This search concerns MgSiO3 (R3c). We want its electronic permittivity to come to 3.367, within 0.007, by choosing the biaxial strain in the (0001) plane. Each setting is calculated with PBE in VASP. Settings in between cannot be run. The allowed settings are -2.4, -1.2, 0, +1.2 and +2.4 %.

We start at −2.4 %. The result is 3.302. The first run used the setting at one end of the range, and its result was too low. Only settings on one side of it are left. The next run uses −1.2 %. It gives 3.331. A linear estimate from the last two runs points to about +0.3 %. We take the nearest setting, 0 %. The result is 3.365. 3.365 at 0 % is within the tolerance. The search is complete after three runs.